# Crystals that contain phosphorus: search by minimum direct gap

The goal is to find, among 14 crystals that contain phosphorus, one with a minimum direct gap of 1.6 eV ± 0.1 eV. Each candidate is calculated with PBE+D3 in CP2K.

The table lists the mean nearest-neighbour distance of each candidate, taken from earlier calculations.

```
candidate          mean nearest-neighbour distance (Å)
Ba2SbPO6 (Fm-3m)                                 2.057
Bi4PBrO4 (C2/m)                                  2.440
Al5B2As5P2 (R3m)                                 2.277
In6AsP5 (P3m1)                                   2.576
GaIn2AsP2 (I-4m2)                                2.508
Al4Sb3P (R3m)                                    2.564
Al3InP4 (P-43m)                                  2.402
Rb5PH2 (P4/mmm)                                  2.947
Al2GaP2N (I-4m2)                                 2.164
AlB2AsP2 (P3m1)                                  2.035
Al2SbP (R3m)                                     2.454
P4S3O3 (C2)                                      1.816
AsPF10 (P-1)                                     1.679
Mg3P2 (Pn-3m)                                    2.603
```

Among crystals that contain phosphorus, a larger mean nearest-neighbour distance has mostly gone with a smaller minimum direct gap in earlier results. The search uses this to pick candidates. The first candidate is Al2GaP2N, with a minimum direct gap of 0.4 eV. Below the target, so the search turns to a smaller mean nearest-neighbour distance. P4S3O3, at 1.816 Å, yields 2.4 eV. From a linear estimate, the target lies at a mean nearest-neighbour distance of about 1.955 Å. Among the candidates left, AlB2AsP2 is closest with 2.035 Å, giving 1.6 eV. This crystal meets the target of 1.6 eV within tolerance, so the search stops.